### Selection of a crystal with a specified transverse speed of sound from crystals of four elements

It was to be determined which of 12 crystals of four elements has a transverse speed of sound of 2.216 km/s within 0.100 km/s. Candidates were calculated one after the other using UPET at the PET-OMAD-S level.

The mean nearest-neighbour distance of each candidate is known from earlier calculations and is listed below.

| candidate | structure | mean nearest-neighbour distance (Å) |
|---|---|---|
| HfTi2MoSi8 | Pm | 2.50 |
| In6SbAs3P2 | Cm | 2.60 |
| Ti2TaPd3Ge3 | Amm2 | 2.54 |
| ZrHfTi2N4 | Cmmm | 2.18 |
| Al2Ga5Sb3As4 | R3m | 2.50 |
| CaLiAlAg | F-43m | 2.93 |
| Sc6AlInN8 | P2 | 2.18 |
| AlGa3In2Sb6 | P31m | 2.68 |
| Li2Al2TeSe3 | C2 | 2.46 |
| HfTi2CN2 | P3m1 | 2.15 |
| ZrTiVN3 | P-3m1 | 2.12 |
| Sr2InTlCd4 | R-3m | 3.20 |

For crystals of four elements, it was found earlier that the transverse speed of sound is mostly lower where the mean nearest-neighbour distance is larger. This trend is used in selecting candidates.

For Al2Ga5Sb3As4, calculated first, the result was 2.528 km/s. Since the last result was too high, a candidate with a larger mean nearest-neighbour distance was taken. For In6SbAs3P2 (2.60 Å), 2.148 km/s was obtained. The target of 2.216 km/s is thus met within the tolerance, and the search is concluded after two runs.